# Biaxial strain in the (001) plane as a control parameter for the density of AlAs (zinc blende)

The question addressed here is the biaxial strain in the (001) plane needed for the density of AlAs (zinc blende) to reach 3.66 g/cm³ within 0.01 g/cm³. It is answered by PET-OMat-S+D3(BJ) calculations run in UPET 0.3.1. Calculations are available only at -1.5, -0.75, 0, +0.75 and +1.5 %.

The initial run is made at 0 % and gives 3.71 g/cm³. It is known that stretching a crystal usually lowers its density. Given a result that is too high, the search continued with +0.75 %, which gave 3.69 g/cm³.

A straight line through the last two runs reaches the target at about +1.87 %. The nearest available setting is +1.5 %, which gives 3.66 g/cm³. This satisfies the tolerance around the target 3.66 g/cm³, and the search concludes after three runs.